### Finding a crystal with a given density of states near the Fermi level among crystals of space group P-6m2 that contain bromine

Goal: a density of states near the Fermi level of 0.30 states/eV per atom (tolerance 0.02 states/eV per atom) among 8 crystals of space group P-6m2 that contain bromine. Method: PBE in Quantum ESPRESSO 7.5, one candidate per run.

For each candidate, the mean nearest-neighbour distance from earlier calculations is as follows.

<table>
<tr><th>candidate</th><th>mean nearest-neighbour distance (Å)</th></tr>
<tr><td>Ti2PBr</td><td>2.544</td></tr>
<tr><td>Rb4CuAsBr3</td><td>3.186</td></tr>
<tr><td>Rb4CuBiBr3</td><td>3.339</td></tr>
<tr><td>ScV2BrN2</td><td>2.113</td></tr>
<tr><td>Rb4CuSbBr3</td><td>3.302</td></tr>
<tr><td>Rb4CuPBr3</td><td>3.137</td></tr>
<tr><td>YBe2BrN2</td><td>2.045</td></tr>
<tr><td>Ti2BrN</td><td>2.326</td></tr>
</table>

To choose among the candidates, I rely on earlier results for crystals of space group P-6m2 that contain bromine, which show that those with a larger mean nearest-neighbour distance mostly have a lower density of states near the Fermi level.

Starting candidate: ScV2BrN2, result 0.76 states/eV per atom.

Since the value exceeds the target, I took Rb4CuSbBr3, whose mean nearest-neighbour distance is larger at 3.302 Å. The result was 0.29 states/eV per atom.

This crystal is the one I was looking for.